# Locating the strain along [100] under uniaxial stress at which BaSrZr2O6 (P4/mmm) attains a given density

The aim was to find the strain along [100] under uniaxial stress for which BaSrZr2O6 (P4/mmm) has a density of 5.767 g/cm³, to a tolerance of 0.005 g/cm³. Calculations were carried out with rigid-ion Morse in LAMMPS. Runs are available at -0.8, 0, +0.8 and +1.6 % and at no other settings.

The first run was performed at +1.6 % and gave 5.673 g/cm³. The value obtained so far was too low. Since stretching a crystal usually lowers its density, the next run used 0 %, which gave 5.734 g/cm³.

A linear estimate based on the last two runs places the target near -0.87 %. We therefore calculated at -0.8 %, the closest available setting, and obtained 5.765 g/cm³. With this value inside the tolerance, the search was concluded.